Searching crystals of space group F-43m for a given maximum zone-centre phonon frequency without LO shift

Which of these 12 crystals of space group F-43m has a maximum zone-centre phonon frequency without LO shift of 833.3 cm⁻¹, within 40.0 cm⁻¹? We'll check them one by one, using r2SCAN in VASP 6.6.1. For each candidate we already know the mean atomic mass. Here it is:

```
candidate,mean atomic mass (u)
CuAgPdSb,99.90
SrTiGaIr,99.36
TiTaCuRu,98.36
InAgAu2,154.16
AgAu2Pt,174.22
MgZrInIr,105.64
TaNbW2,160.38
Li2CuSb,49.80
CuAgPdBi,121.70
GeCO4,24.77
GeSnO4,42.56
Fe2CoSn,72.33
```

Earlier results on crystals of space group F-43m tell us something. Mean atomic masses and maximum zone-centre phonon frequencies without LO shift mostly move in opposite directions there. A higher mean atomic mass points to a lower maximum zone-centre phonon frequency without LO shift. That guides the search.

1. Let's begin with CuAgPdBi. We get 122.9 cm⁻¹.
2. Below target. Next is GeCO4, whose mean atomic mass is lower, at 24.77 u. We get 1267.8 cm⁻¹.
3. Put a straight line through the last two results. It puts the target at a mean atomic mass of about 61.56 u. Of those left, Fe2CoSn comes closest, at 72.33 u. It gives 247.3 cm⁻¹.
4. Draw a straight line through the last two results. Target at a mean atomic mass of about 45.02 u. So we take GeSnO4, whose mean atomic mass is 42.56 u. That gives 1045.6 cm⁻¹.
5. From the last two points, a straight line gives a mean atomic mass of roughly 50.48 u. Li2CuSb is closest among the rest, at 49.80 u. We get 360.1 cm⁻¹.

So the search ends without a match. From what we have seen, and from the rule we used, the right crystal would have its mean atomic mass between 42.56 u and 49.80 u. No remaining candidate has that. The closest was GeSnO4, with 1045.6 cm⁻¹.